**Selection of a crystal by volume per atom from crystals that contain selenium**

The aim is to find, among 10 crystals that contain selenium, one with a volume per atom of 31.129 Å³, within 0.500 Å³. Candidates are calculated one after the other with revPBE in SIESTA 5.4.2.

Candidates, with their mean atomic mass as already known:

| candidate | mean atomic mass (u) |
|---|---|
| Mg2Hg2TeSe3 (Cm) | 101.8 |
| Zn2SeS (Pmn2_1) | 60.4 |
| Cu2TeSe (P-6m2) | 83.4 |
| BeSe (wurtzite) | 44.0 |
| Cd5Te4Se (C2/m) | 115.1 |
| Cd4TeSeS2 (Cm) | 90.0 |
| TaTl3Se4 (I-43m) | 138.7 |
| MgCdSeS (Pmm2) | 61.9 |
| CaCdSeS (Pmm2) | 65.9 |
| CuBiTeSe (Pmc2_1) | 119.8 |

Among crystals that contain selenium, a higher mean atomic mass has mostly gone with a larger volume per atom in earlier results. The search uses this as a guide.

The search starts with Cu2TeSe, which gives 20.075 Å³. Too low. A crystal with a higher mean atomic mass is chosen, TaTl3Se4 (138.7 u), and gives 34.216 Å³. Fitting a straight line to the last two points places the target near a mean atomic mass of 126.6 u. CuBiTeSe, with 119.8 u, is nearest among those left and yields 31.097 Å³. This matches 31.129 Å³ within the tolerance. The search ends here.